**Finding the pressure at which Ba2HgB2O6 (R-3m) has a given minimum direct gap**

Exercise: at which pressure does the minimum direct gap of Ba2HgB2O6 (R-3m) reach 3.65 eV, within 0.02 eV? We answer this with calculations using HSE06@PBE in GPAW 26.7.0. Structure relaxation was done earlier, with PBE. A calculation is possible at 0, 4, 8 and 12 GPa, but at no other setting.

At 0 GPa, the first calculation gives 3.25 eV. The first run used a setting at one end of the range, and its value is too low. Only settings on one side remain. The next run uses 4 GPa. It gives 3.43 eV.

A linear estimate from the last two runs gives about 8.9 GPa. The nearest available setting is 8 GPa. There we get 3.56 eV. Fit a straight line to the last two points. The target falls at about 10.8 GPa. So the next run is at 12 GPa. It gives 3.66 eV. This is within the tolerance, so the search ends.